## Selecting among point defects in crystals that contain hydrogen a crystal with a chosen maximum gap near the Fermi level

The task is to find, among 10 point defects in crystals that contain hydrogen, a crystal whose maximum gap near the Fermi level is 6.53 eV, allowing a deviation of 0.20 eV. We calculate the candidates one after another with PBE in GPAW.

We start from earlier calculations, which provide the change in volume per atom of each candidate. The following table summarizes them.

\begin{tabular}{lrrr}
\hline
candidate & crystal structure & defect & change in volume (\%) \\
\hline
CsHF2 & I4/mcm & K-doped, cell of 32 atoms & -3.29 \\
H4NF & P6\_3mc & O-doped, cell of 36 atoms & 1.93 \\
SrCaH4 & Pmn2\_1 & 6.25\% O & -1.36 \\
AlGaH6 & Imma & Hg-doped, cell of 32 atoms & 5.92 \\
Na2LiAlH6 & Fm-3m & Zn-doped, cell of 40 atoms & 2.64 \\
ZnSiH6 & Imma & O-doped, cell of 32 atoms & -0.12 \\
AlH3 & R-3c & Sn-doped, −1.6\% biaxial strain in the (0001) plane, cell of 64 atoms & 2.78 \\
BaAlSiH & P3m1 & Zn-doped, +0.5\% biaxial strain in the (0001) plane, cell of 36 atoms & -0.31 \\
NaH2N & Fddd & C-doped, cell of 32 atoms & 1.87 \\
RbKH2 & R-3m & Na-doped, cell of 28 atoms & -2.65 \\
\hline
\end{tabular}

It helps to know a trend seen in earlier results for point defects in crystals that contain hydrogen: a larger change in volume per atom usually comes with a smaller maximum gap near the Fermi level. We rely on this trend when picking candidates. For the first run we choose C-doped NaH2N, and obtain 1.36 eV. We are below the target, so we look for a smaller change in volume per atom. The choice falls on Na-doped RbKH2, with -2.65 %, which gives 3.08 eV. Because this is too low, the next run is for K-doped CsHF2, a crystal with a smaller change in volume per atom (-3.29 %). It yields 6.55 eV. This crystal meets the target within the tolerance, which concludes the search.